## Finding the share of Ge replaced by Si at which MgGeSe3 (R3c) reaches a target lattice parameter a

Calculations with PET-OMAD-S in UPET 0.3.1 are used to determine the share of Ge replaced by Si at which the lattice parameter a of MgGeSe3 (R3c) equals 6.6061 Å, within a tolerance of 0.0050 Å. The setup permits calculations at 0, 25, 50, 75 and 100 %, and no other values can be chosen.

At 50 %, the calculation yields 6.5658 Å. This is too low. Since a single run does not show in which direction to proceed, a second run is made at 75 %. It gives 6.5392 Å.

Since the previous step led away from the target, the next calculation is made at 25 %, with the result 6.5881 Å. A straight line through the last two runs reaches the target at about 7 %. The nearest available setting is 0 %, which gives 6.6090 Å. This result lies within the tolerance of the target, and the search ends here.